The task is to find, among 8 crystals of space group P-1, one with a minimum optical phonon frequency of 207 cm⁻¹, give or take 7 cm⁻¹. Candidates are calculated one by one with PET-OMAD-S in UPET 0.3.1. What we do know beforehand is the mean atomic mass of every candidate, as follows.

| candidate | mean atomic mass (u) |
|---|---|
| RuAs4 | 80.2 |
| CaC2 | 21.4 |
| HfWO4 | 71.1 |
| Tl2SnSe3 | 127.4 |
| TaVSe5 | 89.5 |
| V2GaBiO8 | 42.4 |
| In2AuSb2 | 134.0 |
| V4AgBiO12 | 39.6 |

Among crystals of space group P-1, a higher mean atomic mass has usually gone together with a lower minimum optical phonon frequency. That pattern steers the search.

The first candidate is In2AuSb2, with a minimum optical phonon frequency of 32 cm⁻¹. The last result is too low. Going to a lower mean atomic mass means V2GaBiO8, with 42.4 u, and its result is 58 cm⁻¹. To bring the value up, the next choice has a lower mean atomic mass: CaC2, at 21.4 u, giving 232 cm⁻¹. To bring the value down, the next choice has a higher mean atomic mass: V4AgBiO12, at 39.6 u, giving 60 cm⁻¹. So the search stops short. Taken together with the rule that has guided it, the results so far place the wanted mean atomic mass between 21.4 u and 39.6 u, and not one of the candidates left to try lies there. Of everything calculated, CaC2 came nearest, with 232 cm⁻¹.